Biaxial strain in the (001) plane and the mean nearest-neighbour distance of GaInSbAs (Pmm2)

We look for the biaxial strain in the (001) plane that brings the mean nearest-neighbour distance of GaInSbAs (Pmm2) to 2.5973 Å (tolerance 0.0010 Å), calculating with PBEsol in VASP 6.6.1. Only the settings -1.5, -0.75, 0, +0.75 and +1.5 % are available for runs.

The first run, at 0 %, gives 2.5822 Å. The current result is too low, and stretching a crystal usually moves its atoms apart. The search therefore moves to +0.75 % and obtains 2.5895 Å.

From a linear estimate the target lies at about +1.55 %. Running at the nearest setting, +1.5 %, yields 2.5968 Å. That is close enough to the target of 2.5973 Å, and no further runs are needed.

All runs from this page are collected below in the order they were carried out.

| strain (%) | mean nearest-neighbour distance (Å) |
|---|---|
| 0 | 2.5822 |
| 0.75 | 2.5895 |
| 1.5 | 2.5968 |